This section determines the pressure at which the lattice parameter c of Li2TiPbO4 (I-4m2) reaches 11.6364 Å, within 0.0300 Å, using PBE calculations in Quantum ESPRESSO 7.5. Runs can be carried out at 0, 2, 4 and 6 GPa, and at no other setting.

The first run, at 0 GPa, gives 11.9934 Å. It is known that pressure usually shortens the lattice parameters. As the result so far is too high, the search moves to 2 GPa, where the value is 11.8494 Å.

The last step moved in the right direction but not far enough, so the next run is made at 4 GPa. It gives 11.7121 Å. A straight line through the last two runs reaches the target at about 5.1 GPa. The nearest available setting is 6 GPa, which gives 11.5765 Å. No available setting meets the target within the tolerance. The target of 11.6364 Å lies between the results for the neighbouring settings 4 GPa and 6 GPa, but neither result is close enough. The nearest is 6 GPa, with 11.5765 Å, and a linear interpolation between the two reaches the target at about 5.1 GPa.